Here the task is to find, among 8 crystals that contain zirconium, a crystal with a volume per atom of 15.21 Å³, within 0.40 Å³. The volume per atom is calculated in GPAW 26.7.0 with PBE, candidate by candidate.

For all candidates, the mean atomic mass is known beforehand. It is listed below.

| candidate | structure | mean atomic mass (u) |
|---|---|---|
| ZrSiGe2 | P3m1 | 66.1 |
| ZrHfCu2Si4 | P4mm | 63.6 |
| Zr3Ta3Sn4 | Amm2 | 129.1 |
| ZrSeS | R3m | 67.4 |
| Zr3Sn3N8 | Imm2 | 53.0 |
| Ba2ZrHfO6 | P4/mmm | 64.0 |
| ZrCrAgTe4 | P2/m | 108.8 |
| Zr3Zn | Pmm2 | 84.8 |

The choice of candidates rests on earlier results for crystals that contain zirconium: in these, a higher mean atomic mass usually comes with a larger volume per atom. The first candidate is ZrSiGe2, whose volume per atom comes out as 25.12 Å³. Since the value is too high, Zr3Sn3N8 is chosen next for its lower mean atomic mass of 53.0 u. It yields 13.67 Å³. By a linear estimate, a mean atomic mass of about 54.8 u should meet the target. Among the remaining crystals, ZrHfCu2Si4 lies nearest with 63.6 u. Its result is 15.51 Å³. This crystal is therefore the one sought, and the search ends.